The aim is to find the biaxial strain in the (001) plane that brings the maximum atomic spin moment of SrRuO3 (Pnma) to 1.192 μB, with a tolerance of 0.007 μB. Runs were done with PBEsol in SIESTA 5.4.2. Structural relaxation was done separately with PBE, and the relaxed structures were used as input. The available settings are limited to -3, -2, -1 and 0 %.

Starting at 0 %, the result is 1.231 μB. A result that is too high at the edge of the range leaves only one direction open. Accordingly, -2 % was chosen next, giving 1.170 μB.

A linear estimate from the last two runs puts the target at about -1.3 %. The closest setting available, -1 %, was used and gives 1.206 μB. The search ends without a match. The settings -2 % and -1 % are neighbours and bracket the target of 1.192 μB, yet both results lie outside the tolerance. -1 % comes closest, giving 1.206 μB, and linear interpolation places the target at about -1.4 %.